### Finding the biaxial strain in the (010) plane that gives PtMo (Pmma) the wanted Fermi velocity

For PtMo (Pmma), the Fermi velocity should come to 4.237 ×10⁵ m/s, within 0.010 ×10⁵ m/s, and the task is to find the biaxial strain in the (010) plane that does this. Calculations are made with r2SCAN in the unnamed plane-wave code. For reference, the settings that can be run are 0, +0.75, +1.5 and +2.25 %. Values in between cannot be computed directly.

The first run, at +2.25 %, gives 4.393 ×10⁵ m/s. The value from the first run, taken at an end of the range, was too high. The settings left to try all lie on the same side of it. Of these, +1.5 % is next, with a result of 4.327 ×10⁵ m/s.

A straight line through the last two runs reaches the target at about +0.48 %. The nearest available setting is +0.75 %, which gives 4.240 ×10⁵ m/s. The target of 4.237 ×10⁵ m/s is now met within the tolerance, so the search ends after three runs.